We look for the biaxial strain in the (001) plane that brings the density of K2Na2I2O (I4/mmm) to 2.92 g/cm³, with a tolerance of 0.01 g/cm³, using PBEsol calculations in VASP. Calculations can only be run at the following settings: 0, +1.2, +2.4 and +3.6 %.

The first run, at +1.2 %, gives 3.02 g/cm³. The current value is too high, and stretching a crystal usually lowers its density. This points towards +3.6 %, where the result is 2.92 g/cm³. This is within the tolerance, so the search stops here.